### Adjusting shear strain between [001] and [110] to reach a target minimum direct gap for LiBr (rock salt)

Using PBE in the unnamed code, I search for the shear strain between [001] and [110] that gives LiBr (rock salt) a minimum direct gap of 4.74 eV, with a tolerance of 0.01 eV. Calculations can be run at 0, +1.8, +3.6 and +5.4 %, but not at values in between or beyond these.

My first run is at 0 % and gives 4.92 eV. Because the first run, at the end of the range, gave a value that was too high, I could only move in one direction. I chose +3.6 % and obtained 4.80 eV. A straight line through the last two runs reaches the target at about +5.4 %. The nearest available setting is +5.4 %, which gives 4.74 eV. With that, the target is met and no further runs are needed.